Let me now determine at which strain along a shortest lattice vector under uniaxial stress the band gap of GaIn3Te4 (single layer) equals 1.261 eV to within 0.010 eV. I calculate it with LDA, running GPAW. These values rest on structures that had already been relaxed, using r2SCAN rather than the present method. The runs I have available cover -1.5, -0.75, 0, +0.75 and +1.5 % and nothing in between.

At 0 % I obtain 1.203 eV. The result lies below the target, and a second run is needed to find the direction. At −1.5 % it comes out at 1.312 eV. From a straight line through the two latest points I estimate about −0.80 %. So I run at −0.75 %, the nearest setting available, and find 1.257 eV. This is close enough to the target of 1.261 eV, and the search ends after three runs.